Target: an effective electron mass of 0.295 mₑ, within 0.010 mₑ, for one of 9 crystals that contain scandium. Calculations are done one at a time with PW91 in GPAW 26.7.0.

The table below gives the minimum direct gap of the candidates as found in earlier calculations.

| candidate | structure | minimum direct gap (eV) |
|---|---|---|
| YScAlN3 | P3m1 | 1.56 |
| ScInN2 | R-3m | 2.40 |
| La2ScAlO6 | P4/mmm | 3.06 |
| ScTaGe2O6 | Fm-3m | 1.63 |
| ScAlInN3 | P3m1 | 2.25 |
| Y2ScAlO6 | P4/mmm | 2.63 |
| ScAlGaN3 | P3m1 | 2.10 |
| Lu2ScAlO6 | P4/mmm | 2.96 |
| ScGaAsP | P3m1 | 0.88 |

Among crystals that contain scandium, a larger minimum direct gap mostly goes with a larger effective electron mass, according to earlier results. The choice follows this. Starting with La2ScAlO6, the effective electron mass comes out at 0.647 mₑ. Since the value is too high, a crystal with a smaller minimum direct gap is chosen next. This is ScTaGe2O6, with 1.63 eV, and it gives 0.291 mₑ. It meets the target of 0.295 mₑ. This is the crystal sought.